At what pressure does Zr (hcp) reach a lattice parameter c of 5.1489 Å, within 0.0050 Å? Calculations with r2SCAN in VASP can answer that, as follows. Only the following settings can be run: 0, 2, 4 and 8 GPa.

The first calculation is at 4 GPa and yields 5.0900 Å. So far the result is too low, and because pressure usually shortens the lattice parameters, the search moves to 2 GPa. That run gives 5.1180 Å. From a straight line through the two most recent results, the target should be at about -0.2 GPa. The run at 0 GPa, as close as possible to that, gives 5.1488 Å. That falls within the tolerance around the target, which ends the search.